To find the share of Zn replaced by Cd that gives MgZn5O6 (Cm) a lattice parameter a of 12.9576 Å (within 0.0600 Å), I ran SevenNet 0.13.0 with SevenNet-0 at several settings. The calculations can only be done at 0, 40, 60, 80 and 100 %, so those are the values to pick from.

The first run, at 100 %, gave 13.1193 Å. The first run used a setting at one end of the range, and its value was too high. So only settings on one side are left. Next I tried 80 %. It gives 12.9643 Å. This lies within the tolerance of the target. The search took two runs.